This part looks for the share of As replaced by P that gives Al5GaAs6 (Pmm2) a formation energy of -0.482 eV/atom, within 0.007 eV/atom. All runs use PBE in VASP 6.6.1. The settings we can compute are limited to 0, 16.7, 66.7, 83.3 and 100 %.

The first run, at 66.7 %, gives -0.545 eV/atom. We are below the target but do not yet know which way to go, so we also run at 0 %. That gives -0.463 eV/atom. A straight line through the last two runs reaches the target at about 15 %. The nearest available setting is 16.7 %, which gives -0.483 eV/atom. This meets the target of -0.482 eV/atom within the tolerance, so no further runs are needed.